The target is a mean nearest-neighbour distance of 1.990 Å for GaInN2 (P6_3mc), within 0.002 Å. We calculate with SevenNet-0 in SevenNet 0.13.0 to locate the pressure that gives it. Runs are available at 0, 2, 4, 6 and 8 GPa and at no other setting.

A first calculation at 0 GPa gives 2.006 Å. The value so far is too high. Since pressure usually brings the atoms closer together, the search moves to 2 GPa, which gives 1.998 Å. A straight line through the two latest points meets the target near 4.0 GPa. At 4 GPa, the closest available setting, we obtain 1.990 Å. With this the search reaches 1.990 Å within the tolerance and stops.